### Pressure as a handle on the maximum zone-centre phonon frequency without LO shift of Sr2TiO4 (I4/mmm)

The task is to find the pressure that brings the maximum zone-centre phonon frequency without LO shift of Sr2TiO4 (I4/mmm) to 633.3 cm⁻¹, within 8.0 cm⁻¹, using PET-OMAD-S in UPET 0.3.1. Our options for the calculation are 0, 5, 10 and 15 GPa. Any answer has to be one of these.

Our first run is at 0 GPa, and it returns 543.5 cm⁻¹. Because the first run used an extreme setting and undershot, every remaining candidate lies on the same side. Next up is 5 GPa, and it comes out at 577.2 cm⁻¹.

A straight line through the last two runs hits the target at about 13.3 GPa. The nearest available setting is 15 GPa, and there we get 657.1 cm⁻¹. From a linear estimate based on the last two runs, the target should be near 12.0 GPa, so the next run is at 10 GPa, the nearest available, giving 617.8 cm⁻¹. Here the target, 633.3 cm⁻¹, is bracketed by 10 GPa and 15 GPa, and there is nothing available in between. Neither result is close enough. 10 GPa comes nearest, at 617.8 cm⁻¹. Interpolating linearly, the target would sit at roughly 12.0 GPa.